### Finding a target minimum direct gap among crystals that contain tantalum

We are looking among 16 crystals that contain tantalum for one with a minimum direct gap of 1.0 eV, give or take 0.1 eV. Candidates are calculated one by one with PBEsol in GPAW 26.7.0.

Here is the mean nearest-neighbour distance of each candidate, taken from earlier calculations:

```json
[
  {"candidate": "Li3TaTe2Se2 (Cmm2)", "mean nearest-neighbour distance (Å)": 2.52},
  {"candidate": "Ta2Pt3Se8 (Pbam)", "mean nearest-neighbour distance (Å)": 2.47},
  {"candidate": "NaLiTa2O6 (R3)", "mean nearest-neighbour distance (Å)": 1.99},
  {"candidate": "ScTaO4 (P2_1/c)", "mean nearest-neighbour distance (Å)": 1.99},
  {"candidate": "LaLuTa2O8 (C2)", "mean nearest-neighbour distance (Å)": 1.98},
  {"candidate": "Ba2TaBiS6 (Fm-3m)", "mean nearest-neighbour distance (Å)": 2.67},
  {"candidate": "TaSi2BiO8 (I-4m2)", "mean nearest-neighbour distance (Å)": 1.74},
  {"candidate": "TaPO5 (P4/nmm)", "mean nearest-neighbour distance (Å)": 1.63},
  {"candidate": "Sr2TaAlO6 (C2/m)", "mean nearest-neighbour distance (Å)": 2.08},
  {"candidate": "TaNbBi2O8 (Pm)", "mean nearest-neighbour distance (Å)": 2.04},
  {"candidate": "Sc2TaNbO8 (P2)", "mean nearest-neighbour distance (Å)": 1.94},
  {"candidate": "LuTaO4 (I-4m2)", "mean nearest-neighbour distance (Å)": 2.01},
  {"candidate": "Y2TaNbO8 (C2)", "mean nearest-neighbour distance (Å)": 1.95},
  {"candidate": "CaTaNO2 (P4/mmm)", "mean nearest-neighbour distance (Å)": 2.15},
  {"candidate": "Ca2Ta2O7 (Fd-3m)", "mean nearest-neighbour distance (Å)": 2.05},
  {"candidate": "Ba2YTaO6 (Fm-3m)", "mean nearest-neighbour distance (Å)": 2.21}
]
```

Among crystals that contain tantalum, those with a larger mean nearest-neighbour distance mostly have a smaller minimum direct gap, judging by earlier results. That shapes which candidate we try.

First up is Sc2TaNbO8, with a minimum direct gap of 3.7 eV. The result is above target, so a larger mean nearest-neighbour distance is called for. Li3TaTe2Se2 has 2.52 Å and comes out at 2.3 eV. That is too high, so we move to a crystal with a larger mean nearest-neighbour distance: Ba2TaBiS6, at 2.67 Å. It gives 1.0 eV. The search is done, since this crystal is the match. Total: three runs.